Search over share of W replaced by Nb for a chosen mean nearest-neighbour distance of W2Te3S (single layer)

The mean nearest-neighbour distance of W2Te3S (single layer) depends on the share of W replaced by Nb, and SevenNet-0 runs in SevenNet are used to find where it reaches 2.6305 Å, within 0.0040 Å. Only the settings 0, 25, 50, 75 and 100 % are supported for runs.

A first calculation at 0 % gives 2.5531 Å. Only settings on one side of the first run remain, since that run sat at the end of the range and fell below the target. Running 25 % gives 2.5721 Å. The direction was right, the step too small. Continuing to 50 % gives 2.5964 Å. The last two runs define a straight line that meets the target at about 85 %. The nearest possible setting, 75 %, yields 2.6047 Å. The last step was in the right direction but short of the target. The run at 100 % yields 2.6321 Å. The result matches the target 2.6305 Å within the tolerance, so no further runs are needed. By interpolation, the setting for exactly 2.6305 Å is about 98.5 %.

The complete sequence of runs, as performed, is given in the table that follows.

```
share replaced (%)  mean nearest-neighbour distance (Å)
0                                                2.5531
25                                               2.5721
50                                               2.5964
75                                               2.6047
100                                              2.6321
```